Question: at which pressure does the lattice parameter c of InAgAu2Sn (P3m1) reach 5.92 Å, within 0.01 Å? Calculations with SevenNet-0 in SevenNet 0.13.0 are used to answer it. For this search, runs are limited to 0, 2, 4 and 6 GPa.

The first run, at 4 GPa, gives 5.80 Å. The current value is too low. Since pressure usually shortens the lattice parameters, the next run moves to 2 GPa, which gives 5.86 Å.

The last two runs define a straight line that meets the target at about 0.0 GPa. At 0 GPa, the nearest setting available, the result is 5.92 Å. That lies within the tolerance, so no further run is needed. Total: three runs.